The aim is to find which of 13 crystals of space group I-4 has a minimum direct gap of 1.41 eV, to within 0.10 eV. The minimum direct gap is calculated with LDA in SIESTA, one candidate at a time. The table below gives the volume per atom of each candidate, taken from earlier calculations.

```
candidate,volume per atom (Å³)
ZrHfSn2O8,11.1
GaInTe5,31.0
HfZn4SiO8,11.9
LiAl2AgSe4,23.0
Al2HgTe4,30.2
BaSrW2O8,14.9
Cu2ZnSnS4,19.0
LiGeBS4,18.3
ZnAg2GeS4,20.6
Cd5Te4Se,32.2
BaCdW2O8,13.8
Hf2SiGeO8,9.7
Zr2SiGeO8,9.9
```

Earlier results for crystals of space group I-4 show that those with a larger volume per atom mostly have a smaller minimum direct gap. This trend, which holds for crystals of space group I-4, guides the choice of candidates.

For GaInTe5, the first candidate, the minimum direct gap comes out at 0.71 eV. Since the result falls short of the target, Al2HgTe4 is chosen next for its smaller volume per atom of 30.2 Å³. Its value is 1.43 eV. This crystal matches the target within the tolerance and is the one sought.